## Tuning the lattice parameter a of GaAlN2 (Cm) by varying the share of Ga replaced by In

For GaAlN2 (Cm), which share of Ga replaced by In gives a lattice parameter a of 12.052 Å, to within 0.030 Å? Calculations with PBE, run in VASP, will tell us. The runs are restricted to 0, 25, 50, 75 and 100 %, and no other settings can be used.

The first run, at 0 %, gives 11.653 Å. At the extreme setting the value is too low. With no setting further out to try, the search has to continue on the opposite side, and 50 % is the next candidate. Its result is 11.950 Å. A straight line through the last two runs reaches the target at about 67 %. The nearest available setting is 75 %, which gives 12.071 Å. The target of 12.052 Å is met within the tolerance, and the search ends here.

The runs discussed so far are summarised below, in the order in which they were performed.

```json
[
  {"share replaced (%)": 0, "a (Å)": 11.653},
  {"share replaced (%)": 50, "a (Å)": 11.950},
  {"share replaced (%)": 75, "a (Å)": 12.071}
]
```